# Search for the share of Sn replaced by Si that gives Ge11Sn5 (Pm) a target lattice parameter c

At which share of Sn replaced by Si does Ge11Sn5 (Pm) have a lattice parameter c of 12.9782 Å? A deviation of up to 0.0400 Å is accepted. The search uses r2SCAN calculations run in VASP 6.6.1. The set of accessible settings is limited to 0, 40, 60, 80 and 100 %.

A first run at 0 % gives 13.8306 Å. Step one took the extreme setting. The value came out too high. This leaves settings on a single side. 60 % is chosen next. The result is 13.3057 Å. The last two results define a straight line. It meets the target near 97 %. The next run is at 100 %, the nearest available setting, and gives 12.9585 Å. This lies within the tolerance. The search ends after three runs.